The question is at which shear strain between [11-20] and [0001] the mean nearest-neighbour distance of Ti3Sn (P6_3/mmc) equals 2.871 Å, to within 0.004 Å. It is answered by PET-OMat-S calculations carried out in UPET. Runs are available only at the following settings: 0, +1.5, +3 and +4.5 %.

First run: setting +4.5 %, result 2.847 Å. The initial run, at the outermost available setting, gave a value that is too low. One side of the range is left. +3 % is tried next and yields 2.871 Å. The tolerance is met. No further runs are made.